### Target mean nearest-neighbour distance for AlGa3As3P (Cm): a search over biaxial strain in the (010) plane

At which biaxial strain in the (010) plane does the mean nearest-neighbour distance of AlGa3As3P (Cm) come to 2.426 Å, within 0.001 Å? Calculations with SevenNet-l3i5+D3(BJ), run in SevenNet, are used to settle this. The available settings are 0, +0.8, +1.6 and +2.4 %, and runs at any other setting are not possible.

A first calculation at 0 % yields 2.401 Å.

The latest result is too low. The next setting is taken from the side indicated by the fact that stretching a crystal usually moves its atoms apart, so the search proceeds to +1.6 %, where the value is 2.418 Å.

The linear estimate from the last two runs is about +2.35 %. Taking the nearest available setting, +2.4 %, the calculation gives 2.426 Å.

The value is close enough to the target, and the workflow ends the search at this point.